## Searching among scandium-doped crystals for a chosen substitution energy

Among 10 scandium-doped crystals, the aim is one with a substitution energy of -1.226 eV, give or take 0.060 eV. The substitution energy is calculated with r2SCAN+D3(BJ) in VASP for one candidate after another. Previous calculations supply the distance to the site's neighbours for all of the candidates, collected here.

```
candidate  crystal structure                      defect  mean distance to neighbours (Å)
TiTe2              CdI2 type  Sc-doped, cell of 27 atoms                             2.86
TiS3                  P2_1/m  Sc-doped, cell of 32 atoms                             2.63
HfTiS4                 P-3m1  Sc-doped, cell of 24 atoms                             2.54
HfSnS4                  P3m1  Sc-doped, cell of 24 atoms                             2.56
WMoS4                  P-6m2  Sc-doped, cell of 24 atoms                             2.49
Mo4Se5S3                P3m1  Sc-doped, cell of 36 atoms                             2.59
MoSeS                  P-6m2  Sc-doped, cell of 24 atoms                             2.51
VS2                 P6_3/mmc  Sc-doped, cell of 24 atoms                             2.49
TaSe2               P6_3/mmc  Sc-doped, cell of 24 atoms                             2.66
HfNbS4                 P-3m1  Sc-doped, cell of 24 atoms                             2.53
```

Earlier results for scandium-doped crystals show that those with a larger distance to the site's neighbours mostly have a lower substitution energy, which helps guide the choice.

A calculation for Sc-doped VS2 opens the search and yields -0.003 eV. Too high, then. Next is Sc-doped TaSe2, whose distance to the site's neighbours of 2.66 Å is larger, and it yields -1.251 eV. That matches the target of -1.226 eV, so this crystal is the one sought.